To locate the biaxial strain in the (100) plane giving a strain normal to the plane of −1.75 % (within 0.30 %) for CaCl2 (Pnnm), a series of PBEsol calculations was run in SIESTA. The grid of settings comprised -2, -1, +1 and +2 % only.

The search began at −1 %, where the value was 1.48 %. The result was too high. It is known that a crystal that is stretched in a plane usually gets thinner across it. The search therefore moved to +2 %, and this run gave −3.10 %. A linear estimate from the last two runs placed the target near +1.1 %, so the next run was made at +1 %, the closest available setting. It gave −1.55 %. This lay close enough to the target of −1.75 %, and the search stopped after three runs.

All runs described above are listed in the table below in the order in which they were performed.

```
strain (%),normal strain (%)
-1,1.48
2,-3.10
1,-1.55
```